Find, with r2SCAN in the unnamed code, the biaxial strain in the (001) plane that gives TaAlO4 (Cmc2_1) a band gap of 3.5 eV within 0.1 eV. The search is restricted to the settings -1.5, -0.75, 0, +0.75 and +1.5 %.

First, at 0 %, the result is 3.8 eV. Too high, so a probe at +0.75 % follows and gives 3.7 eV. The last two runs, joined by a straight line, point to about +2.25 %. At +1.5 %, the closest available, the result is 3.5 eV. This matches 3.5 eV within the tolerance. The search ends after three runs.